Tuning the band gap of ZnSe (zinc blende) by pressure

The aim was to find the pressure at which the band gap of ZnSe (zinc blende) came to 2.476 eV, within 0.007 eV. The runs used G0W0@PBEsol in VASP. The structures used here had first been relaxed with PBEsol. Only a fixed set of settings was available for the simulations: 0, 0.5, 1, 1.5 and 2 GPa.

A first calculation at 0 GPa yielded 2.331 eV. An extreme setting opened the search and produced a value below the target. The next step therefore went the only way left, to 1 GPa, where the result was 2.406 eV. According to a linear estimate from the last two points, the target lay at about 1.93 GPa. The run at 2 GPa, the nearest setting, gave 2.478 eV. With that, the target of 2.476 eV was met, and the search stopped.

The table that follows records all the runs in the order they took place.

```
pressure (GPa)  band gap (eV)
0                       2.331
1                       2.406
2                       2.478
```